The question here is at which biaxial strain in the (001) plane the mean nearest-neighbour distance of TaV2 (cubic Laves) comes to 2.600 Å, to within 0.005 Å. Calculations with PBEsol in Quantum ESPRESSO are used to find it. The settings open to us are limited to -4.5, -3, -1.5 and 0 %, so only these can be considered.

Our starting point is −4.5 %. There the result is 2.525 Å.

We know that stretching a crystal usually moves its atoms apart. With the current value too low, this points to −1.5 % as the next setting, and the run there gives 2.598 Å. Since this falls within the tolerance, the search ends after two runs.